# Screening films with (010) faces for electron affinity

The aim is a crystal among 11 films with (010) faces whose electron affinity is 1.2 eV, within 0.1 eV. The electron affinity is obtained with PBEsol in GPAW 26.7.0 for one candidate after another.

Earlier calculations give the band gap for every candidate, as listed below.

| candidate | crystal structure | film | band gap (eV) |
|---|---|---|---|
| Zn3SeS2(010) | Imm2 | 17.3 Å | 1.879 |
| InTe(010) | C2/m | 4.5 Å | 0.756 |
| ZrGeO4(010) | Cmmm | 13.4 Å | 1.179 |
| AgBi2S3Br(010) | P2_1/m | 8.0 Å | 0.832 |
| AlBN2(010) | Cm | 4.0 Å | 1.064 |
| ZrO2(010) | Pnma | 8.0 Å | 4.629 |
| SrSnS3(010) | Pnma | 5.8 Å | 1.604 |
| Al2In2BAs5(010) | Cm | 6.0 Å | 0.255 |
| CaF2(010) | Pnma | 8.9 Å | 6.585 |
| HfPt2TeSe5(010) | Cm | 3.8 Å | 0.518 |
| CaSc2ZrO6(010) | P2_1/c | 5.1 Å | 3.429 |

Earlier results for films with (010) faces show that those with a larger band gap mostly have a smaller electron affinity. This trend guided the choice of candidates. The search starts with CaSc2ZrO6(010), which gives 1.7 eV. The result exceeds the target. ZrO2(010), whose band gap is larger at 4.629 eV, follows and gives 2.7 eV. ZrO2(010) goes against the rule of thumb and moves away from the target. Other factors than the band gap play a part, and the search goes on. With the value too high, the next candidate is CaF2(010), with a larger band gap (6.585 eV). It yields 1.1 eV. This crystal meets the target of 1.2 eV, so the search stops here.